The aim is to find which of 14 crystals that contain gallium has a minimum direct gap of 0.96 eV, within 0.20 eV. The minimum direct gap is calculated with revPBE in GPAW 26.7.0, one candidate at a time.

The table lists the known mean atomic mass of every candidate.

| candidate | structure | mean atomic mass (u) |
|---|---|---|
| LuAl2GaO6 | R3 | 39 |
| GaAlN2 | P-4m2 | 31 |
| GaInO3 | R3c | 47 |
| AlGa3Sb2P2 | Amm2 | 68 |
| NaGaF4 | I-4m2 | 28 |
| GaAlP2 | P3m1 | 40 |
| ScGaO3 | R3c | 33 |
| ScAlGa2O6 | R3 | 31 |
| LuAlGa2O6 | R3 | 44 |
| Rb2KGaF6 | Fm-3m | 39 |
| GaAlSb2 | R3m | 85 |
| ScAlGaN3 | Imm2 | 31 |
| GaBAs2 | P-4m2 | 58 |
| YAlGaN3 | Imm2 | 38 |

The choice is guided by earlier results for crystals that contain gallium: where the mean atomic mass is higher, the minimum direct gap is mostly smaller. We start with AlGa3Sb2P2, which gives 0.17 eV. Too low, so we move to a lower mean atomic mass: GaBAs2, with 58 u, gives 0.56 eV. The last two results, joined by a straight line, point to a mean atomic mass of about 48 u. The nearest candidate left is GaInO3 (47 u), which gives 1.43 eV. After three runs, the search ends without a match. The results so far and the rule guiding the search place the wanted mean atomic mass between 47 u and 58 u, and no untried candidate falls in that range. The closest result was that of GaBAs2, at 0.56 eV.